Calculations with MACE-MPA-0 in MACE were used to determine at which share of Al replaced by In the lattice parameter c of Al2O3 (R-3c) comes to 13.4709 Å, within 0.0400 Å. Runs are available at 0, 25, 50, 75 and 100 % and at no other settings, which means the setting in question can only be one of these.

At 50 %, the first value obtained is 13.5570 Å.

This is too high, and since one run alone does not show which way to go, a second run is made at 75 %, giving 14.2744 Å.

Since the result moved away from the target, the search turns to the other side, at 25 %, where the value is 13.4670 Å.

The run at 25 %, with 13.4670 Å, meets the target of 13.4709 Å, and the search ends after three runs.

Between the runs, a value of exactly 13.4709 Å would correspond to about 26.1 %.

The table below lists every run described above, in the order in which it was carried out.

| share replaced (%) | c (Å) |
|---|---|
| 50 | 13.5570 |
| 75 | 14.2744 |
| 25 | 13.4670 |